The task is to find the strain along [11-20] under uniaxial stress that gives SiO2 (P6_222) a volume per atom of 13.93 Å³ within 0.01 Å³. Each run is a PBE calculation in VASP. We can run the calculations at -2, -1, 0, +1 and +2 % and at no other setting.

At 0 %, the first calculation gives 14.03 Å³. So far the value is too high. The next setting follows from the fact that stretching a crystal usually gives it more volume, which points to -2 %. Its result is 13.92 Å³.

With this result inside the tolerance, the search is complete after two runs. The runs, interpolated, place exactly 13.93 Å³ at around -1.82 %.